### Target minimum direct gap among single layers that contain tellurium

This search looked among 13 single layers that contain tellurium for one with a minimum direct gap of 0.72 eV, within 0.04 eV, calculating one candidate after another with rev-vdW-DF2 in VASP 6.6.1. Each candidate's mean nearest-neighbour distance, known from previous calculations, is shown in the table below.

```
candidate    mean nearest-neighbour distance (Å)
GeSnTeS                                    2.649
SnPbTe2                                    2.973
Hg4TeSO8                                   1.824
W2TeSe2S                                   2.512
NbRhTe2Se2                                 2.586
Ga2TeS                                     2.485
W2TeSe3                                    2.574
Ge2BiSb3Te8                                2.975
CdPTe3                                     2.543
Ge4TeSe3                                   2.577
BiSb5Te9                                   3.044
TiTe2                                      2.793
Al8Te2Se3S3                                2.442
```

Among single layers that contain tellurium, earlier results had shown that the minimum direct gap was mostly smaller where the mean nearest-neighbour distance was larger. The candidates were picked with this in mind. For TiTe2, the first candidate, the minimum direct gap came out as 0.47 eV. This was too low, so a crystal with a smaller mean nearest-neighbour distance came next: GeSnTeS, whose mean nearest-neighbour distance was 2.649 Å. It gave 0.71 eV. This was the crystal that was sought, and the search stopped after two runs.